Which of these 11 films that contain caesium comes to a surface energy of 0.37 J/m², within 0.01 J/m²? Each is calculated in turn with MACE-MPA-0+D3(BJ) using MACE.

Earlier calculations give the mean nearest-neighbour distance of each candidate:

| candidate | crystal structure | film | mean nearest-neighbour distance (Å) |
|---|---|---|---|
| Cs2Pt3Se2S2(110) | Fmm2 | 8.4 Å | 2.620 |
| Cs2GeI6(111) | Fm-3m | 13.1 Å | 3.065 |
| CsNiCl3(11-20) | P6_3/mmc | 14.2 Å | 2.607 |
| CsTlICl(110) | P4mm | 6.8 Å | 3.152 |
| CsCuO(100) | Cmcm | 8.9 Å | 2.223 |
| CsCSN(100) | Pnma | 7.9 Å | 1.769 |
| Cs2CdF4(001) | I4/mmm | 14.9 Å | 2.488 |
| Cs2ScCoBr6(10-10) | P-3m1 | 13.1 Å | 2.850 |
| CsLi2Cl3(110) | Cmcm | 7.3 Å | 2.502 |
| Cs3I2Br(100) | Cmmm | 12.6 Å | 3.798 |
| CsICl2(10-10) | R-3m | 7.2 Å | 2.806 |

Within films that contain caesium, earlier results link a larger mean nearest-neighbour distance to a lower surface energy in most cases. This points the search to the next candidate. We begin with Cs2GeI6(111). Its surface energy comes out as 0.15 J/m². This is too low, so a crystal with a smaller mean nearest-neighbour distance is next: CsNiCl3(11-20), with 2.607 Å. It gives 0.34 J/m². A straight line through the last two results puts the target at a mean nearest-neighbour distance of about 2.535 Å. Of the remaining candidates, CsLi2Cl3(110) comes nearest, with 2.502 Å, and it gives 0.23 J/m². The result for CsLi2Cl3(110) moved away from the target, against the rule of thumb. So the mean nearest-neighbour distance is not all that counts, and the search continues. Since the value falls short of the target, CsCuO(100) follows, with a smaller mean nearest-neighbour distance of 2.223 Å. It yields 0.37 J/m². That settles the search: this crystal is the one wanted.